Out of 8 crystals of space group Pm, the goal is one with a minimum direct gap of 2.15 eV, within 0.08 eV. Candidates are calculated one after another with PBE0@PBE in GPAW. The crystal structures were relaxed beforehand with LDA, not with the method used for these values. The mean atomic mass of each candidate, known in advance, is listed here.

| candidate | mean atomic mass (u) |
|---|---|
| Al2InBAs4 | 60 |
| YAlGa2N4 | 39 |
| Ta3NbO10 | 57 |
| Zn5CdHg2Se8 | 92 |
| Zn5CdHg2S8 | 69 |
| Al2GaInP4 | 45 |
| Zn5CdHg2Te8 | 116 |
| Zn3BeCd4Te8 | 105 |

What helps in picking candidates is that, for crystals of space group Pm, earlier results mostly pair a higher mean atomic mass with a smaller minimum direct gap.

For Zn3BeCd4Te8, the first one tried, the minimum direct gap is 2.71 eV.

We are above the target, so I chose Zn5CdHg2Te8, which has a higher mean atomic mass (116 u). The calculation gives 2.17 eV.

So this crystal is the one, found after two runs.